The volume per atom of AlAgS2 (P3m1) is to be brought to 18.78 Å³, within 0.03 Å³. The required share of Al replaced by Ga is found by runs with HSE06, done in the unnamed code. Only the settings 0, 33.3, 66.7 and 100 % are available for runs.

The starting point is 100 %. There, 18.98 Å³ is found. Too high a value was returned by the first run. That run had been made at an extreme setting. For this reason the remaining candidates all lie on one side, and 66.7 % is taken next. The result is 18.79 Å³. The target of 18.78 Å³ is therefore reached within the tolerance. The search stops here.